## Looking through crystals of space group Pmma for a crystal with a given Debye temperature

We search 11 crystals of space group Pmma for one with a Debye temperature of 1036.89 K to within 20.00 K, running MACE-MPA-0 calculations in MACE one candidate at a time.

Here is the mean nearest-neighbour distance of each candidate, as found in earlier calculations.

| candidate | mean nearest-neighbour distance (Å) |
|---|---|
| VWB4 | 1.927 |
| VCrB4 | 1.893 |
| AlMoN2 | 2.074 |
| Mn2Fe3Co3 | 2.441 |
| ZnCdSnO4 | 2.059 |
| Al4CdCo | 2.469 |
| AgAu3Sn4 | 2.867 |
| ScVSi2 | 2.607 |
| CaPbO2 | 2.321 |
| ZrPtGe2 | 2.681 |
| Fe2NiCuPt4 | 2.659 |

Among crystals of space group Pmma, a larger mean nearest-neighbour distance has mostly gone with a lower Debye temperature in earlier results, which helps us decide what to try.

For Fe2NiCuPt4, the first candidate, we obtain 327.00 K. Too low. We move to VCrB4, whose mean nearest-neighbour distance is smaller at 1.893 Å, and get 1035.59 K. With this result within the tolerance, we have found our crystal after two runs in total.